Which biaxial strain in the (001) plane brings the mean nearest-neighbour distance of SiO2 (rutile) to 1.7132 Å? We accept anything within 0.0040 Å. To find out, we run non-SCC DFTB in DFTB+. Nothing between the listed points is computed. The available settings are -3, -2, -1 and 0 %.

We start at −3 %. The result is 1.7020 Å. Right now we are too low. From physics, stretching a crystal usually moves its atoms apart. So the next run should use −1 %. That run gives 1.7403 Å. A linear estimate from the last two points puts the target near −2.4 %. We run at −2 %, the closest available setting. That gives 1.7208 Å. The target 1.7132 Å is between two neighbouring settings, −3 % and −2 %. Each result is outside the tolerance. The closer of the two is −2 %, which gives 1.7208 Å. If we connect the two results with a straight line, it reaches the target at about −2.4 %.